### Matching a target density within a set of crystals of space group P4/mmm

Among 12 crystals of space group P4/mmm, the goal is a density of 7.860 g/cm³, within 0.300 g/cm³. Candidates are calculated individually with PBEsol using VASP. Here is the mean atomic mass of every candidate, which is already available.

```
candidate   mean atomic mass (u)
Sr2TiIrO6                   51.1
Nd2FeNiO6                   49.9
TiAl2Cu                     41.3
Sr2LaNbO6                   50.3
SnPbTeSe                   133.1
Ca6GeSnO2                   46.4
PtRhMo6                    109.2
Mg2ZnPt                     77.3
ScH2F                       16.5
Sr3Hf2TiO9                  54.1
Pt2SeO                     121.3
TiVFe2                      52.6
```

To choose the next candidate, it helps that for crystals of space group P4/mmm a higher mean atomic mass has mostly gone with a higher density in earlier results.

The first candidate, PtRhMo6, gives 12.096 g/cm³.

Too high, so the next choice is Sr3Hf2TiO9, whose mean atomic mass is lower at 54.1 u. The result is 6.835 g/cm³.

This is too low. Going to a higher mean atomic mass leads to Mg2ZnPt, at 77.3 u, which gives 7.912 g/cm³.

So this is the one, and the search ends after three runs.